## Finding the share of Te replaced by Se that gives BiSbTe3 (single layer) a chosen mean nearest-neighbour distance

At what share of Te replaced by Se does the mean nearest-neighbour distance of BiSbTe3 (single layer) reach 2.98 Å, within 0.01 Å? Calculations with PBEsol in VASP answer this. The available settings are 0, 16.7, 66.7, 83.3 and 100 %. No others can be computed.

The first setting tried is 100 %. It yields 2.84 Å. The value from the first run is too low. That run used an extreme setting, so every remaining setting lies on one side. We try 83.3 % next and get 2.86 Å. That is closer, yet still short of the target. So we continue to 16.7 % and get 2.97 Å. That is within the tolerance, so no further run is needed. Total: three runs.